Matching a wanted surface energy within films with (11-20) faces

Among 11 films with (11-20) faces, we look for a surface energy of 0.774 J/m² within 0.100 J/m², calculating one candidate after another with PET-OMAD-S in UPET. Earlier calculations give the mean nearest-neighbour distance of each candidate:

```
candidate          crystal structure    film  mean nearest-neighbour distance (Å)
AlInP2(11-20)                   P3m1   6.0 Å                                 2.38
AlBPN(11-20)                    P3m1  11.1 Å                                 1.72
ZrTaC2(11-20)                   R-3m   6.4 Å                                 2.10
ZnSnN2(11-20)                  P-6m2   3.7 Å                                 2.03
Al3GaSb2P2(11-20)                R3m   6.2 Å                                 2.46
Ti4C3N(11-20)                   R-3m   6.0 Å                                 1.98
CuAuSn2(11-20)                  P312   3.7 Å                                 2.62
In2CN(11-20)                    R-3m   8.4 Å                                 2.28
PdS(11-20)                 NiAs type   5.4 Å                                 2.38
SrCaTeS(11-20)                   R3m   6.6 Å                                 2.88
NbMo2CN2(11-20)                 P3m1   4.4 Å                                 2.05
```

Candidates are chosen using a trend seen in earlier results for films with (11-20) faces. Those with a larger mean nearest-neighbour distance mostly show a lower surface energy.

Starting with ZnSnN2(11-20), we obtain 1.073 J/m².

Too high. The next choice is ZrTaC2(11-20), whose mean nearest-neighbour distance of 2.10 Å is larger, and its result is 3.516 J/m².

ZrTaC2(11-20) did not follow the expected trend: its result lies further from the target. Other factors besides the mean nearest-neighbour distance matter, and the search continues. Since the value is above the target, we turn to CuAuSn2(11-20), with a larger mean nearest-neighbour distance of 2.62 Å. It returns 0.655 J/m².

The result falls short of the target. We move to a smaller mean nearest-neighbour distance and take Al3GaSb2P2(11-20) (2.46 Å), which yields 0.657 J/m².

Too low. The next choice is AlInP2(11-20), whose mean nearest-neighbour distance of 2.38 Å is smaller, and its result is 0.776 J/m².

This crystal falls within the tolerance and is therefore the match. The search took five runs.